This record addresses the following question: at which biaxial strain in the (0001) plane does the strain normal to the plane of Ta4WC5 (R-3m) reach 1.2 %, within 0.1 %? The answer is determined by calculations with r2SCAN in VASP 6.6.1. The search is restricted to the computed settings, namely -1.5, -0.75, +0.75 and +1.5 %.

Starting at +0.75 %, the value obtained is −0.6 %.

As a crystal that is stretched in a plane usually gets thinner across it, and the value obtained so far was too low, the search continued with −1.5 %. The result was 1.2 %. This is within the tolerance, and the search ends here.